## Target ionisation energy within sheets that contain molybdenum

Candidates are calculated one after another until one has an ionisation energy of 5.113 eV, within 0.050 eV. The pool holds 8 sheets that contain molybdenum. The method is PW91 in GPAW 26.7.0.

Each candidate has a mean nearest-neighbour distance from earlier calculations. These values are collected in the table.

| candidate | mean nearest-neighbour distance (Å) |
|---|---|
| W3MoO8 | 2.04 |
| WMoTe4 | 2.73 |
| MoSe2 | 2.54 |
| WMoSe4 | 2.55 |
| W3MoTe8 | 2.73 |
| MoS2 | 2.41 |
| W3MoS8 | 2.42 |
| W3MoSe8 | 2.55 |

For sheets that contain molybdenum, the mean nearest-neighbour distance and the ionisation energy tend to move in opposite directions. A larger mean nearest-neighbour distance usually means a lower ionisation energy. The search uses this pattern. Candidate one is W3MoO8. The calculated value is 6.488 eV. The target is lower. Hence WMoSe4 is tried, whose mean nearest-neighbour distance is larger at 2.55 Å. Its value is 5.125 eV. This is the crystal sought. The search stops after two runs.